Looking for the biaxial strain in the (001) plane that gives AuSn2Pb2 (Ccc2) the wanted density

Goal for AuSn2Pb2 (Ccc2): find the biaxial strain in the (001) plane at which its density reaches 10.040 g/cm³, within 0.020 g/cm³. We calculate this with MACE-MPA-0 in MACE 0.3.16. The available settings are limited to -1, 0, +1 and +2 %, and the answer must be sought among these.

At 0 % the first run comes out at 10.001 g/cm³. -1 % is the next setting to try, since the current value is too low and stretching a crystal usually lowers its density. It comes out at 10.076 g/cm³. No setting hits the target. -1 % and 0 % are neighbours and their results bracket 10.040 g/cm³, yet both miss the tolerance. Best of the two is -1 % with 10.076 g/cm³. Interpolating linearly, the target would be reached at about -0.5 %.